# Share of Ge replaced by Si as a control on the band gap of Ge5SnN8 (Pm)

At which share of Ge replaced by Si does the band gap of Ge5SnN8 (Pm) come to 1.26 eV, within 0.08 eV? Calculations with PBEsol in SIESTA are used to answer this. The available settings were limited to 0, 40, 60, 80 and 100 %.

A first run is made at 60 % and gives 2.41 eV. The result lies above the target. To find out which way to move, the next run is made at 0 %, which gives 1.30 eV. Here the target of 1.26 eV is met within the tolerance, after two runs in total.